**Finding the pressure that gives HfNb2N3 (P4/mmm) the wanted change in volume per atom**

To find out at which pressure the change in volume per atom of HfNb2N3 (P4/mmm) equals −1.6 % within 0.1 %, a series of PET-OMAD-S runs was made in UPET. The available runs cover 1.5, 3, 4.5 and 6 GPa, and nothing in between or beyond.

A first calculation at 6 GPa comes out at −2.1 %. At the end of the range, the first run gave a value that is too low. That leaves settings on one side only. Next is 4.5 GPa, which gives −1.6 %. This is close enough to the target of −1.6 %, and the search ends after two runs.